Among 13 crystals that contain aluminium, the aim is to find a crystal with a minimum direct gap of 5.062 eV, within 0.200 eV. The calculations use PBE0@PBE in GPAW and treat one candidate at a time. The crystal structures had been relaxed with PBE before these calculations. The table below gives the known mean atomic mass of each candidate.

| candidate | mean atomic mass (u) |
|---|---|
| Al2GaAsP2 (Imm2) | 43 |
| AlAs (wurtzite) | 51 |
| Na2ZrAlBO6 (R3m) | 25 |
| AlN (zinc blende) | 20 |
| Mg4Al6SO12 (I-43m) | 21 |
| Al3SbAs2 (P3m1) | 59 |
| LuAlS3 (C2/m) | 60 |
| AlGaAg2S4 (I-4) | 55 |
| AlGaSbAs (R3m) | 73 |
| Al2GaN3 (Cm) | 28 |
| Al5GaN6 (Cm) | 24 |
| ZnAl4CdO8 (F-43m) | 30 |
| AlAgSe2 (I-42d) | 73 |

Since earlier results for crystals that contain aluminium show that those with a higher mean atomic mass mostly have a smaller minimum direct gap, the mean atomic mass of each candidate offered a guide to where its minimum direct gap would lie.

Starting with LuAlS3, the calculation gives 3.616 eV. This is below the target, and AlAs is chosen next for its lower mean atomic mass of 51 u. It yields 3.083 eV. Contrary to the rule of thumb, AlAs lies further from the target, which shows that the mean atomic mass alone does not decide the result. The search goes on. With the value too low, a candidate with a lower mean atomic mass follows. Al2GaN3, whose mean atomic mass is 28 u, gives 5.121 eV. The search ends here, as this crystal is the one that was looked for.